We have 10 crystals of space group P4/mmm to choose from. We want one with a net spin moment per atom of 0.6 μB, give or take 0.1 μB. Each candidate is calculated in turn with rSCAN in VASP 6.6.1. Before these calculations, the structures had been relaxed with PBE. First, the density of states near the Fermi level of every candidate. Earlier calculations give these values:

| candidate | DOS within 0.2 eV of the Fermi level (states/eV per atom) |
|---|---|
| NiAgPt2 | 0.750 |
| LaTi2BiO6 | 0.505 |
| Ba2ZrVO6 | 0.214 |
| Ba2VSnO6 | 0.183 |
| Mn6Ga2CN | 0.552 |
| CrInCN | 0.378 |
| Ba2HfVO6 | 0.205 |
| MnNi6Pt | 1.043 |
| Mn2NiAg | 0.407 |
| Ba2TiVO6 | 0.209 |

Earlier results give us a rule of thumb for crystals of space group P4/mmm. When the density of states near the Fermi level is higher, the net spin moment per atom is mostly larger too. This guides which candidate we try. First up is Ba2TiVO6, with a net spin moment per atom of 0.1 μB. Too low. The next candidate should have a higher density of states near the Fermi level. We choose CrInCN, whose density of states near the Fermi level is 0.378 states/eV per atom, and get 0.6 μB. That is close enough to 0.6 μB. This crystal is the one we wanted.